## Search over strain along [110] under uniaxial stress for a given transverse strain of Si2GeSn (P-4m2)

The question is at which strain along [110] under uniaxial stress the transverse strain of Si2GeSn (P-4m2) comes to −0.26 %, within 0.06 %. The runs use GFN1-xTB in tblite 0.8.0. The available settings are -1.6, -0.8, +0.8 and +1.6 %. No other setting can be run.

Start at −1.6 %. The run gives 0.58 %. Result so far: too high. From physics, a crystal that is stretched in one direction usually shrinks across it. The search therefore continues with −0.8 %, which gives 0.29 %. From the last two runs, a straight line puts the target at about +0.72 %. At +0.8 %, the closest setting, the run gives −0.29 %. This is within the tolerance. The search ends.

Below is the full list of runs, in the order they were carried out.

```
strain (%),transverse strain (%)
-1.6,0.58
-0.8,0.29
0.8,-0.29
```